**Identifying a crystal with a prescribed ionisation energy among films that contain oxygen**

The goal was to identify which of 13 films that contain oxygen has an ionisation energy of 7.55 eV to within 0.20 eV. For this purpose, the ionisation energy was calculated with r2SCAN in the unnamed code, one candidate after another. Values of the band gap for all candidates are available from earlier calculations and are listed below.

```
candidate       crystal structure                     film  band gap (eV)
LiNbO3(10-11)                   –    9 Å, O at the surface            4.2
SnO2(0001)                 P3_221                   14.6 Å            2.2
SrCoGe2O6(001)               C2/c                    7.9 Å            1.8
HfNbO4(010)                  Pmmn                    7.2 Å            0.2
RuWO4(001)                P-42_1m                   11.3 Å            0.4
Mg5Ni2O7(110)                   –  10 Å, Ni at the surface            0.7
Ba4P2O(110)                  Cmce                   16.2 Å            1.3
Si2SO3(100)                     –    8 Å, S at the surface            1.1
PaYO4(110)               I4_1/amd                    3.8 Å            3.4
Zn2GaNO2(100)              Cmc2_1                    4.8 Å            2.0
Cu2O(311)                   Pn-3m                    5.1 Å            0.9
LiSiNO(100)                Pca2_1                   10.5 Å            4.1
Ba2Cu2O3(100)                   –  13 Å, Ba at the surface            2.1
```

Since earlier results for films that contain oxygen show that a higher ionisation energy is mostly found where the band gap is larger, the search was directed accordingly.

The first candidate, Ba4P2O(110), gives an ionisation energy of 2.56 eV.

The value falls short of the target, and we therefore selected LiNbO3(10-11), whose band gap of 4.2 eV is larger. Its calculation gives 7.61 eV.

This candidate is accordingly the crystal in question, which brought the search to an end.